**Finding the biaxial strain in its plane that sets the mean nearest-neighbour distance of GeSb2Te4 (single layer)**

We look for the biaxial strain in its plane at which GeSb2Te4 (single layer) has a mean nearest-neighbour distance of 2.9999 Å, within 0.0020 Å. The runs use PBE in GPAW. Calculations exist for 0, +0.75, +1.5 and +3 % and for no other settings.

A first calculation at +0.75 % returns 2.9914 Å.

Because stretching a crystal usually moves its atoms apart, a result that is too low calls for a move toward +1.5 %. That run gives 2.9992 Å. That is close enough to 2.9999 Å. The search stops after two runs.